## Searching crystals that contain chlorine for a target density

Among 14 crystals that contain chlorine, we look for one with a density of 2.82 g/cm³, to within 0.07 g/cm³. Candidates are calculated one after another with PET-MAD-S 1.6 in UPET. For all candidates, the mean atomic mass is known in advance:

\begin{tabular}{lrr}
\hline
candidate & structure & mean atomic mass (u) \\
\hline
K4TaInCl12 & R-3m & 48.75 \\
Na3LiAgBr2Cl3 & Imm2 & 44.99 \\
Li2BrCl & P4/mmm & 32.31 \\
Cs2SnBr3Cl3 & R3m & 81.18 \\
Cs2HfCl6 & Fm-3m & 73.00 \\
CaSnNCl & R3m & 52.06 \\
CsNaCl2 & Cmcm & 56.70 \\
NaAgBrCl & R3m & 61.55 \\
Pb2BrClF2 & P4mm & 94.62 \\
InCl & Cmcm & 75.13 \\
KSrCl3 & P4/mbm & 46.61 \\
Na3ClF2 & C2/c & 23.74 \\
Cs2AgBiCl6 & Fm-3m & 79.54 \\
Rb2LiRhCl6 & P-3m1 & 49.35 \\
\hline
\end{tabular}

Earlier results for crystals that contain chlorine show that those with a higher mean atomic mass mostly have a higher density. This guides the choice of the next candidate.

For the first candidate, Rb2LiRhCl6, the result is 3.24 g/cm³.

The result is too high. With a lower mean atomic mass of 44.99 u, Na3LiAgBr2Cl3 is next and gives 3.32 g/cm³.

For Na3LiAgBr2Cl3, the result lies further from the target than before. This shows that the mean atomic mass does not determine everything. As the value is above the target, Li2BrCl is chosen next for its lower mean atomic mass of 32.31 u. It yields 2.88 g/cm³.

The match is within the tolerance, so the search over crystals is complete.